This section searches 11 crystals that contain sulfur for a band gap of 0.6 eV, within 0.1 eV. Calculations are done individually with GPAW 26.7.0, using LDA. All calculations used geometries relaxed beforehand with r2SCAN.

Known values of the mean atomic mass for all candidates are given in the following table.

| candidate | structure | mean atomic mass (u) |
|---|---|---|
| ScAg2BiS4 | P2/m | 75 |
| HgSO4 | F-43m | 49 |
| CdSn3S4 | Pm-3m | 75 |
| Mg3HgSe2S2 | Cm | 62 |
| Pb8Se5S3 | P2/m | 134 |
| MgZnSeS | P3m1 | 50 |
| Cd5PbSe3S3 | Cm | 92 |
| Cd4TeSeS2 | Cm | 90 |
| Nb2S5 | Pbam | 49 |
| Be4SO3 | P-43m | 15 |
| GaInS3 | Cc | 56 |

Among crystals that contain sulfur, a higher mean atomic mass has mostly been found together with a smaller band gap in earlier results. This trend is used to select candidates.

The first candidate is Mg3HgSe2S2. Its band gap comes out as 1.1 eV. Above target. Next is ScAg2BiS4, with a higher mean atomic mass (75 u). Result: 0.6 eV. The result matches the target, which identifies this crystal as the one sought and ends the search.